**Finding the number of layers at which ZrSeS (P3m1) has the wanted band gap**

For ZrSeS (P3m1), the task is to tune the number of layers until the band gap is 0.430 eV, within 0.009 eV. Each setting is calculated with PBE+D3(BJ) in GPAW. The setup allows runs at 1, 2, 3 and 5 layers only, and nothing in between.

The first run, at 1 layer, gives 0.615 eV. The first run already used the setting at the end of the range, and its value came out too high. Only settings on one side remain, so the next run used 2 layers, which gave 0.516 eV.

The change went the right way but fell short. Moving on to 3 layers gives 0.472 eV. We are closer but not there yet, so we continued in the same direction to 5 layers. It gives 0.430 eV. This result is inside the tolerance, so the search is complete.